Among 8 crystals that contain chlorine, we calculate the density of one candidate at a time with rev-vdW-DF2 in CP2K 2026.2, looking for one within 0.07 g/cm³ of 3.64 g/cm³.

The mean atomic mass of every candidate is already known:

| candidate | structure | mean atomic mass (u) |
|---|---|---|
| Rb2Ge2I3Cl3 | Pmmm | 80.3 |
| CsLi2Cl3 | Cmcm | 42.2 |
| Li4NCl | R-3m | 12.9 |
| ZrHfBr3Cl3 | P-62m | 77.0 |
| CsCuCl2 | P4/nmm | 66.8 |
| CsLiCl2 | P4/nmm | 52.7 |
| CsRbTlBiCl6 | F-43m | 84.4 |
| K2Ca2BrCl5 | Cmmm | 41.6 |

The choice is guided by a pattern seen earlier in crystals that contain chlorine. Those whose mean atomic mass is higher mostly have a higher density.

First up is ZrHfBr3Cl3, and its density is 4.50 g/cm³. The value lies above the target. A crystal with a lower mean atomic mass should help, so CsCuCl2 (66.8 u) is next, giving 4.04 g/cm³. A linear estimate from the last two results points to a mean atomic mass near 57.9 u. Of those still untested, CsLiCl2 is closest at 52.7 u, and it comes out at 3.10 g/cm³. Here the search runs out of options. The results and the rule behind the search agree that the mean atomic mass should lie between 52.7 u and 66.8 u, and no candidate we have not yet tried comes within those bounds. For comparison, CsCuCl2 got closest, at 4.04 g/cm³.